The search looks among 16 films with (11-20) faces for one with an electron affinity of 2.25 eV ± 0.07 eV. Candidates are calculated one by one with PBE in SIESTA 5.4.2.

The table below lists the band gap of every candidate, taken from earlier calculations.

| candidate | crystal structure | film | band gap (eV) |
|---|---|---|---|
| YScInN3(11-20) | P3m1 | 6.7 Å | 0.935 |
| YInP2(11-20) | R-3m | 8.0 Å | 0.322 |
| Ga4SbAsP2(11-20) | – | 8 Å, As at the surface | 0.918 |
| MgSiO3(11-20) | R-3 | 9.6 Å | 3.481 |
| LaAlO3(11-20) | R-3c | 8.1 Å | 3.767 |
| GaIn3As4(11-20) | R3m | 6.5 Å | 0.557 |
| Pb5SeS4(11-20) | R-3m | 8.6 Å | 1.324 |
| PdTeSe(11-20) | P3m1 | 4.0 Å | 0.422 |
| Mg4CdS5(11-20) | R3m | 6.1 Å | 2.755 |
| Al2O3(11-20) | R3m | 10.6 Å | 3.243 |
| GaInSbAs(11-20) | P3m1 | 4.4 Å | 1.542 |
| Be3CdTe2S2(11-20) | R3m | 7.8 Å | 2.116 |
| Zn2SeS(11-20) | P3m1 | 5.9 Å | 2.647 |
| MgSnTeC(11-20) | R3m | 7.8 Å | 0.231 |
| Mg2SeS(11-20) | P3m1 | 4.1 Å | 3.506 |
| ScAlN2(11-20) | P3m1 | 5.0 Å | 1.760 |

The search draws on a trend seen earlier for films with (11-20) faces: a larger band gap mostly comes with a smaller electron affinity.

The search begins with Ga4SbAsP2(11-20), which gives 3.87 eV. To bring the value down, LaAlO3(11-20) is chosen for its larger band gap of 3.767 eV. It yields 2.27 eV. This crystal meets the target of 2.25 eV, and the search stops here.